For Ta3W5 (Pmmm), which share of W replaced by Nb brings the lattice parameter c to 9.365 Å, within 0.010 Å? Each trial is a PET-OMat-S calculation in UPET 0.3.1. The available settings are 0, 20, 60, 80 and 100 %. There are no runs at any other setting.

The first run is at 60 % and gives 9.335 Å. That is too low, and one run does not tell us which way to go. So a second run at 20 %: it gives 9.233 Å. A straight line through the last two runs reaches the target at about 72 %. The nearest available setting is 80 %, which gives 9.387 Å. 60 % and 80 % are neighbouring settings, and the target of 9.365 Å lies between their results. Neither result is within the tolerance, so no setting qualifies. The closest is 80 %, at 9.387 Å. A straight line between the two results reaches 9.365 Å at about 72 %.